## Progress on finding a wanted bulk modulus among crystals of space group Cmcm

We calculate the bulk modulus of 13 crystals of space group Cmcm one by one with PET-OMat-S in UPET 0.3.1 until one reaches 50.40 GPa within 9.00 GPa. Earlier calculations provide the mean nearest-neighbour distance of each candidate, listed below.

```
candidate  mean nearest-neighbour distance (Å)
LaCrGe2                                   2.69
TiHS2                                     2.03
NbV2C                                     2.25
FeNi6Pt                                   2.50
Zr3Te2Se                                  2.83
TaFeO4                                    1.88
Ta2AlC3                                   2.17
V3AsP2                                    2.40
MnFe2Co                                   2.41
ThAl4Co                                   2.58
K4Sb3                                     3.31
Mo3B                                      2.33
Li2Al                                     2.70
```

The search relies on earlier results for crystals of space group Cmcm, in which a larger mean nearest-neighbour distance mostly comes with a lower bulk modulus.

Our first calculation, for ThAl4Co, yields a bulk modulus of 99.58 GPa. The result is too high, so we move to a crystal with a larger mean nearest-neighbour distance: Zr3Te2Se, with 2.83 Å. It gives 95.41 GPa. Too high. We therefore turn to K4Sb3, whose mean nearest-neighbour distance is larger at 3.31 Å, and obtain 14.14 GPa. The search ends without a match. The results so far and the rule that guides the search place the wanted crystal at a mean nearest-neighbour distance between 2.83 Å and 3.31 Å, but none of the untried candidates falls in that range. The closest result is that of K4Sb3, at 14.14 GPa.